Here the target is a density of states near the Fermi level of 0.90 states/eV per atom for Hf2Cu (I4/mmm), within 0.02 states/eV per atom, and the quantity we vary is the thickness of a film with (110) faces. Calculations are done with PBE in CP2K 2026.2. We did not relax the structures again, since they had already been relaxed with LDA. Keep in mind that calculations are available only at 4.4, 6.6, 8.8 and 11 Å, so the answer has to be one of these settings.

At 8.8 Å, the first calculation yields 1.14 states/eV per atom.

Too high. To learn which direction helps, we make a second run at 4.4 Å and obtain 1.35 states/eV per atom.

The direction was wrong. On the other side, at 11 Å, we find 0.90 states/eV per atom.

This is within the tolerance, so the search stops here.